The task is to determine the pressure that brings the mean nearest-neighbour distance of Al3Ga5As8 (Cm) to 2.411 Å, allowing a deviation of 0.004 Å. Each run is an LDA calculation in CP2K. Consider only 0, 2, 4 and 8 GPa, since runs at any other setting are not possible here.

A first calculation at 0 GPa gives 2.432 Å. The current result is too high. It is known that pressure usually brings the atoms closer together. The search therefore moves to 4 GPa, which gives 2.393 Å. From the last two runs, a linear estimate gives 2.2 GPa. The run at the nearest setting, 2 GPa, yields 2.411 Å. The result is within the tolerance of the target value, so no further run is needed. The search took three runs.